### Density across crystals that contain titanium: finding a match to the target

The question is which of 10 crystals that contain titanium has a density of 10.6 g/cm³, within 0.3 g/cm³. The density is calculated for one candidate at a time with MACE-MPA-0 in MACE.

Below are the candidates together with their mean atomic mass, which is known already.

| candidate | mean atomic mass (u) |
|---|---|
| Ti2GaCuO6 (R3) | 32 |
| Zr3HfTi2N6 (Amm2) | 53 |
| MgTiO3 (R3m) | 24 |
| Ti2Nb2VN5 (R3m) | 40 |
| TiTaN (P4/nmm) | 81 |
| HfTiTa4Nb4C10 (P2/m) | 72 |
| Hf3TiO8 (Amm2) | 59 |
| TiRu2W (P4/mmm) | 108 |
| MgTi2O4 (spinel) | 26 |
| LiTi2O4 (spinel) | 24 |

Since earlier results for crystals that contain titanium show that a higher mean atomic mass mostly comes with a higher density, that relation is used to decide which candidate to try.

Starting with Zr3HfTi2N6, the calculation gives 7.7 g/cm³.

As the result lies below the target, the search continues with TiTaN, where the mean atomic mass is higher at 81 u, and obtains 10.6 g/cm³.

This is the one we were after, which ends the search after two runs.